### Finding the biaxial strain in the (001) plane that gives BaZr2PbO6 (Pmm2) a chosen band gap

The aim is to find the biaxial strain in the (001) plane at which BaZr2PbO6 (Pmm2) has a band gap of 3.228 eV, within 0.020 eV. The runs use LDA in Quantum ESPRESSO. Calculations are available only at -3, -1.5, 0, +1.5 and +3 %.

At 0 %, the first result is 3.383 eV. The value is too high. With only one run, the direction is unclear. A run at +1.5 % gives 3.241 eV. The value is within the tolerance of the target, so the search stopped.